Calculations with PBE in VASP 6.6.1 determine which pressure brings the minimum direct gap of Zn4TeS3 (Cm) to 0.881 eV, within 0.010 eV. The available settings are restricted to 0, 2, 4, 6 and 8 GPa.

A first calculation at 0 GPa gives 0.806 eV. The first run used the outermost setting and gave a value that is too low. Only settings on one side remain, so the next run uses 2 GPa. It gives 0.882 eV.

The result matches 0.881 eV within the tolerance. The search ends here. By interpolation, the value would equal 0.881 eV exactly at about 1.97 GPa.